Calculations with PBEsol, performed in GPAW 26.7.0, are used to locate the biaxial strain in the (0001) plane at which Ag2PbAsI (P3m1) has a density of 7.863 g/cm³, within 0.010 g/cm³. Calculations are available only at the following settings: -1.5, -0.75, 0, +0.75 and +1.5 %.

The search begins at 0 %, where the result is 7.757 g/cm³. It is well established that stretching a crystal usually lowers its density. As the current result was too low, the setting −1.5 % was the sensible next choice, and it returned 7.858 g/cm³. This meets the target within the tolerance, and two runs were needed in all.